### Screening of crystals that contain magnesium for a chosen minimum direct gap

The question is which of 12 crystals that contain magnesium has a minimum direct gap of 4.98 eV, within 0.20 eV. The minimum direct gap is calculated with r2SCAN in VASP 6.6.1, one candidate at a time. The candidates and their known mean atomic masses are as follows.

| candidate | mean atomic mass (u) |
|---|---|
| MgSnBiP (I2_12_12_1) | 95.74 |
| Mg2TiO4 (I-42d) | 22.92 |
| MgGe2O5 (P-1) | 31.20 |
| BaMg2Sb2 (P-3m1) | 85.89 |
| Mg2GeSnO4 (Cm) | 37.99 |
| MgGe2SeS2 (I4/mmm) | 52.11 |
| MgZn3O4 (Pm) | 35.56 |
| MgIn2GeO6 (P-6m2) | 42.26 |
| MgSnAs2 (I-42d) | 73.21 |
| Mg5ZnO6 (P2/m) | 23.57 |
| BaMg2Bi2 (P-3m1) | 120.78 |
| Mg4TeSe3 (P-43m) | 57.72 |

Guide for the search: earlier results for crystals that contain magnesium. In these, the minimum direct gap is mostly smaller where the mean atomic mass is higher. The first candidate is MgZn3O4. Its minimum direct gap comes out as 1.63 eV. The result falls short. The search moves to a lower mean atomic mass. The candidate is Mg2TiO4, at 22.92 u. The result is 4.92 eV. The condition is fulfilled by this crystal. No further candidates are examined.